The target for Cd5HgSe6 (Cm) is a mean nearest-neighbour distance of 2.6574 Å, within 0.0004 Å. The setting to find is the strain along [100] under uniaxial stress, and SevenNet-l3i5+D3(BJ) calculations in SevenNet 0.13.0 are used for it. The choice is limited to -2.4, -1.2, 0, +1.2 and +2.4 %. Settings in between can't be run.

At 0 %, the result is 2.6535 Å. The value so far is too low. Since stretching a crystal usually moves its atoms apart, the next setting to try is +2.4 %. It gives 2.6574 Å. That matches 2.6574 Å within the tolerance, so no more runs are needed.